## The share of Zr replaced by Ta at which ZrC (rock salt) reaches a target lattice parameter a

Using PBEsol in VASP 6.6.1, we look for the share of Zr replaced by Ta at which the lattice parameter a of ZrC (rock salt) comes to 4.622 Å, with a tolerance of 0.007 Å. We can only run the calculations at 0, 6.25, 12.5 and 25 %.

At 6.25 %, our first run yields 4.655 Å. We are above the target but cannot yet tell which way to go, so we run at 25 % as well. This gives 4.606 Å. The runs at 6.25 % and 25 % fall on opposite sides of the target. We try 12.5 % in between and get 4.639 Å. The target of 4.622 Å lies between the results for 12.5 % and 25 %, two neighbouring settings, but neither result falls within the tolerance. The closest is 25 %, with 4.606 Å. A straight line between the two results reaches the target at about 18.9 %.